**Transverse strain of Mn3Ge (Cu3Au type) as a function of strain along [001] under uniaxial stress**

We search for the strain along [001] under uniaxial stress that brings the transverse strain of Mn3Ge (Cu3Au type) to 0.74 % within 0.10 %, using WC in GPAW. We can run calculations only at -3, -1.5, +1.5 and +3 %.

The search begins at +1.5 %, which gives −0.64 %. The current result is too low, and a crystal that is stretched in one direction usually shrinks across it. The search therefore tries −1.5 % next and obtains 0.67 %. That meets the target of 0.74 % within the tolerance, and the search stops.